**Screening films with (001) faces for a chosen electron affinity**

Runs with PBEsol in Quantum ESPRESSO 7.5 are used to find a crystal with an electron affinity of 3.81 eV, within 0.20 eV. There are 17 films with (001) faces to choose from, and they are calculated one at a time. Earlier calculations give the mean nearest-neighbour distance for every candidate. They are listed below.

```
candidate,crystal structure,film,mean nearest-neighbour distance (Å)
Cs2RbBr3(001),–,"10 Å, Cs at the surface",3.422
Bi2O3(001),Pccn,11.2 Å,2.127
NaF(001),rock salt,6.9 Å,2.315
BaSiN2(001),Cmce,7.6 Å,1.938
KCl(001),rock salt,15.6 Å,3.103
GaAlN2(001),–,"8 Å, Al at the surface",2.035
LaTaO4(001),P2_1/c,3.8 Å,1.960
LiGaO2(001),I4_1/amd,10.7 Å,1.973
SrMgO2(001),Pnma,16.3 Å,2.112
AgReO4(001),I4_1/a,8.5 Å,1.859
Sb2O3(001),Pccn,5.4 Å,1.991
TiSiO4(001),P2/c,8.9 Å,1.798
ZrTiO4(001),P2/c,7.6 Å,1.923
YN(001),rock salt,7.3 Å,2.351
TiGeO4(001),I4_1/a,10.2 Å,1.835
HfSO(001),P2_13,8.4 Å,2.143
BaWO4(001),I4_1/a,6.3 Å,1.931
```

Within films with (001) faces, the electron affinity is mostly smaller where the mean nearest-neighbour distance is larger. This rule from earlier results directs the search. The search starts with NaF(001). The result is 1.14 eV. This is below the target. The next crystal is TiSiO4(001), whose mean nearest-neighbour distance of 1.798 Å is smaller. It gives 4.28 eV. A straight line through the last two results puts the target at a mean nearest-neighbour distance of about 1.875 Å. Among the remaining candidates, AgReO4(001) comes nearest, at 1.859 Å. It gives 5.18 eV. The result for AgReO4(001) moved away from the target, against the rule of thumb. So the mean nearest-neighbour distance is not all that counts. The search goes on. Since the value is too high, we move to HfSO(001), which has a larger mean nearest-neighbour distance (2.143 Å). The result is 2.92 eV. The last two results define a straight line. It reaches the target at a mean nearest-neighbour distance of about 2.031 Å. GaAlN2(001) is nearest among those left, at 2.035 Å, and it gives 2.72 eV. The value for GaAlN2(001) moved away from the target. This shows that the mean nearest-neighbour distance is only part of the picture. The search proceeds. We are below the target and move to ZrTiO4(001), whose mean nearest-neighbour distance of 1.923 Å is smaller. This gives 3.70 eV. The result for ZrTiO4(001) is 3.70 eV. This meets the target.